# Finding the strain along [010] under uniaxial stress that gives Si2SnO6 (C222) the wanted transverse strain

We want to find the strain along [010] under uniaxial stress that brings the transverse strain of Si2SnO6 (C222) to 0.43 %, within 0.08 %. The transverse strain is calculated with MACE-MPA-0, using MACE. Only the settings -2.4, -1.2, +1.2 and +2.4 % can be used for the calculations.

We start at −2.4 %, which gives 0.82 %. The value so far is too high. Since a crystal that is stretched in one direction usually shrinks across it, the next run moves to +1.2 %, which gives −0.42 %. The straight line through the last two points crosses the target at about −1.3 %. Running at −1.2 %, the closest available setting, gives 0.41 %. That is within the accepted range of the target, so the search finishes here.